Tuning the mean nearest-neighbour distance of SnSe (Pnma) by biaxial strain in the (100) plane

The question here is the biaxial strain in the (100) plane at which the mean nearest-neighbour distance of SnSe (Pnma) comes to 2.7832 Å, within 0.0006 Å. It is answered by calculations with rev-vdW-DF2 in VASP 6.6.1. Calculations can be done at -2.4, -1.2, 0, +1.2 and +2.4 % and at no other setting.

Starting at +1.2 %, the result is 2.7788 Å.

The value is too low. Since a single run does not show the direction, a second one follows at +2.4 % and gives 2.7768 Å.

By a linear estimate from the last two runs, the target lies at about -1.4 %. The next run is at -1.2 %, the nearest available setting, and gives 2.7833 Å.

The run at -1.2 % gives 2.7833 Å, which meets the target. The search took three runs.